For MgTiO3 (R-3), the lattice parameter a depends on pressure. The aim is a value of 5.053 Å, within 0.003 Å. The calculations are done with PBEsol in Quantum ESPRESSO 7.5. The settings at which a calculation may be performed are restricted to 0, 2.5, 5 and 7.5 GPa.

At 5 GPa, the first run yields 5.014 Å. So far the result was too low. It is known that pressure usually shortens the lattice parameters. That pointed to 2.5 GPa as the next setting. The run gave 5.033 Å.

The last two runs give a straight line. That line hits the target at roughly -0.1 GPa. So the next run is at 0 GPa. It yields 5.052 Å. The value is close enough to the target. No further runs are needed.